**Which of the crystals of space group I-42d meets the minimum optical phonon frequency target**

Using PET-OMat-S in UPET 0.3.1, candidates from 10 crystals of space group I-42d are calculated in turn to find a minimum optical phonon frequency of 57.53 cm⁻¹, within 3.00 cm⁻¹.

Each candidate and its mean nearest-neighbour distance, computed earlier:

| candidate | mean nearest-neighbour distance (Å) |
|---|---|
| AlGaBi2 | 2.799 |
| Ga2SnTe | 2.702 |
| InCuSe2 | 2.496 |
| SiSnC2 | 1.981 |
| AgPN2 | 1.845 |
| AlCuSe2 | 2.430 |
| AgGaS2 | 2.378 |
| CdGeAs2 | 2.536 |
| LiGaS2 | 2.340 |
| SnSe2 | 2.577 |

In crystals of space group I-42d, mean nearest-neighbour distance is a useful guide, since earlier results mostly pair a larger mean nearest-neighbour distance with a lower minimum optical phonon frequency.

1. A first calculation for SiSnC2 gives 163.18 cm⁻¹.
2. The value lies above the target. A larger mean nearest-neighbour distance is called for, and Ga2SnTe, at 2.702 Å, gives 41.78 cm⁻¹.
3. Following a straight line through the last two results, a mean nearest-neighbour distance of about 2.608 Å should fit. SnSe2, with 2.577 Å, is the nearest remaining and gives 37.41 cm⁻¹.
4. The result for SnSe2 moved away from the target, against the rule of thumb, so the mean nearest-neighbour distance is not all that counts. The search goes on. Since the value is too low, AlCuSe2 is tried next for its smaller mean nearest-neighbour distance of 2.430 Å. It gives 56.81 cm⁻¹.

Found after four runs: this crystal is within the tolerance of the target value.